Calculations with GPAW at the r2SCAN level were carried out candidate by candidate to find which of 12 crystals that contain titanium has a density of 5.874 g/cm³ within 0.200 g/cm³.

The mean atomic mass of each candidate, which was already known, is listed in the following table.

<table>
<tr><th>candidate</th><th>mean atomic mass (u)</th></tr>
<tr><td>HfTiSi4C6 (P3m1)</td><td>34</td></tr>
<tr><td>Ba2TiRuO6 (Fm-3m)</td><td>52</td></tr>
<tr><td>Hf2TiNbSi4 (Pmmm)</td><td>76</td></tr>
<tr><td>HfTiPt2S8 (C2/m)</td><td>73</td></tr>
<tr><td>Ti2Cr2CuAgS8 (Imm2)</td><td>45</td></tr>
<tr><td>ZrHf2TiC2N2 (P3m1)</td><td>69</td></tr>
<tr><td>TiN (zinc blende)</td><td>31</td></tr>
<tr><td>Hf4Ti2CN5 (P-3m1)</td><td>74</td></tr>
<tr><td>Ti2TaVSi4Ge4 (C222)</td><td>61</td></tr>
<tr><td>Mg2TiSiO6 (Cm)</td><td>22</td></tr>
<tr><td>TiSn3Se4S4 (Cm)</td><td>71</td></tr>
<tr><td>Ti4Nb2CN (P-3m1)</td><td>50</td></tr>
</table>

Among crystals that contain titanium, a higher mean atomic mass has mostly gone with a higher density in earlier results, and the choice of candidates is guided by this.

Calculated first, ZrHf2TiC2N2 has a density of 9.732 g/cm³.

As the result is too high, HfTiSi4C6 was taken next because of its lower mean atomic mass, 34 u, and it gives 4.846 g/cm³.

A linear estimate from the last two results places the target near a mean atomic mass of 41 u. The closest remaining candidate is Ti2Cr2CuAgS8, with 45 u. It gives 4.044 g/cm³.

The value for Ti2Cr2CuAgS8 departs further from the target, against the expected trend, so the mean atomic mass is evidently not the only factor. As the result is too low, Ti2TaVSi4Ge4 was taken next because of its higher mean atomic mass, 61 u, and it gives 6.903 g/cm³.

On a linear estimate, the target should be met at a mean atomic mass near 55 u. Ba2TiRuO6, with a mean atomic mass of 52 u, is the nearest of the remaining crystals and gives 6.735 g/cm³.

The value lies above the target, and the next candidate, Ti4Nb2CN, has a lower mean atomic mass of 50 u. It yields 5.913 g/cm³.

As this value agrees with 5.874 g/cm³ within the tolerance, this is the crystal sought, and the search ends here.